### Tuning SiO2 (rutile) to a wanted band gap by varying the thickness of a film with (001) faces

The question is at which thickness of a film with (001) faces the band gap of SiO2 (rutile) reaches 3.888 eV, within 0.030 eV. I answered it with HSE06 calculations in Quantum ESPRESSO. Before these calculations, the structures had been relaxed with a different method, r2SCAN. For this one, runs can be done at 4, 6.7, 9.4 and 12.1 Å and nowhere in between.

The run at 12.1 Å is the starting point, and it yields 4.434 eV. Too high on the first try, and that try was already at one end of the range. So the remaining candidates all lie on one side, and the next run uses 9.4 Å, giving 4.428 eV.

The direction was right, but the change was too small. Going further, to 6.7 Å, gives 4.340 eV. Moving on in the same direction, to 4 Å, gives 3.892 eV. That meets the target within the tolerance, and the search ends here.

Below is a summary of every calculation mentioned above, listed in the order it was done.

```
thickness (Å)  band gap (eV)
12.1                   4.434
9.4                    4.428
6.7                    4.340
4                      3.892
```